We look for a crystal among 10 crystals of space group I4mm with a density of states near the Fermi level of 0.493 states/eV per atom. A result within 0.020 states/eV per atom counts. Each candidate is calculated on its own with PBEsol in FLEUR MaX-R8.1. Before these calculations, the structures had been relaxed with a different method, r2SCAN.

The mean atomic mass of each candidate is already known. It is listed below.

\begin{tabular}{lr}
\hline
candidate & mean atomic mass (u) \\
\hline
ZrHfMoN3 & 67.95 \\
Ti3NbMoN5 & 40.25 \\
SrRhGe3 & 81.68 \\
SrNiGe3 & 72.84 \\
HfTi3NbN5 & 48.50 \\
Pd3W2MoSi3 & 96.35 \\
CuAgSn & 96.71 \\
In4BiSb3 & 129.19 \\
NiCu3Ru & 70.08 \\
LaIrSi3 & 83.08 \\
\hline
\end{tabular}

I used a trend from earlier results for crystals of space group I4mm. In these, a higher mean atomic mass mostly comes with a lower density of states near the Fermi level.

We start with ZrHfMoN3. The result is 0.464 states/eV per atom. Since the result is too low, we look for a lower mean atomic mass. HfTi3NbN5 has 48.50 u. Its result is 0.369 states/eV per atom. The result for HfTi3NbN5 moved away from the target. This goes against the rule of thumb. So mean atomic mass is not all that counts. We continue the search. Since the result is too low, we look for a lower mean atomic mass. Ti3NbMoN5 has 40.25 u. Its result is 0.484 states/eV per atom. That matches the target of 0.493 states/eV per atom within the tolerance. The search ends with this crystal.